The task: find the thickness of a film with (11-20) faces at which AlBPN (P3m1) has an ionisation energy of 5.43 eV, to within 0.02 eV. Each run is a PBEsol calculation in Quantum ESPRESSO. Only the settings 4.7, 6.3, 7.9 and 9.5 Å are available for runs.

The first run, at 6.3 Å, gives 5.31 eV. That is too low, and one run does not show which way to go, so we try 9.5 Å. It gives 5.05 eV. Since the result got worse, the next run goes the other way, to 4.7 Å, which gives 5.44 eV. This meets the target within the tolerance, and the search ends.